This entry determines, by AM05 calculations in VASP, the biaxial strain in the (001) plane at which ZnGa2S4 (I-4) attains a strain normal to the plane of 1.9 % within 0.2 %. For this question I am restricted to runs at -2, -1, +1 and +2 %.

The first run, at +2 %, gives -1.9 %. With the value too low at this point, I use the fact that a crystal that is stretched in a plane usually gets thinner across it. Accordingly I run -1 % next, which gives 0.9 %. On a straight line through the last two runs the target lies at about -2.1 %, so I go to -2 %, the nearest setting on offer. It gives 1.8 %. With this value inside the tolerance, the search is complete after three runs.